**Screening crystals that contain sulfur by Young's modulus**

Calculations with PET-MAD-S 1.6+D3(BJ) in UPET 0.3.1 are used to find which of 11 crystals that contain sulfur reaches a Young's modulus of 45.04 GPa, within 0.60 GPa. We go through the candidates one by one.

Earlier calculations give the formation energy of each candidate. The table below lists these values.

| candidate | formation energy (eV/atom) |
|---|---|
| Mg7Se3S4 (R3m) | -1.608 |
| TiSnSe3S (P3m1) | -0.897 |
| ZrSn3Se2S6 (C2/m) | -0.840 |
| SnS2 (CdI2 type) | -0.601 |
| ZrHf3Se2S6 (Pm) | -1.812 |
| Ga12Te9Se2S (P31m) | -0.485 |
| BiSbTeS2 (P2/m) | -0.282 |
| Zn2Cd4Te5S (P1) | -0.591 |
| CdHg4S5 (R3m) | -0.385 |
| ZnCd3TeS3 (R3m) | -0.776 |
| Bi2Sb2TeSe3S2 (Pm) | -0.344 |

For crystals that contain sulfur, earlier results suggest a pattern. Where the formation energy is higher, the Young's modulus is mostly lower. We let this guide the search. First in line is ZrSn3Se2S6. The calculated Young's modulus is 48.90 GPa. We are above the target, so the next crystal should have a higher formation energy. Zn2Cd4Te5S fits, with -0.591 eV/atom, and gives 45.09 GPa. That value is near enough to the target, and we stop here with this crystal.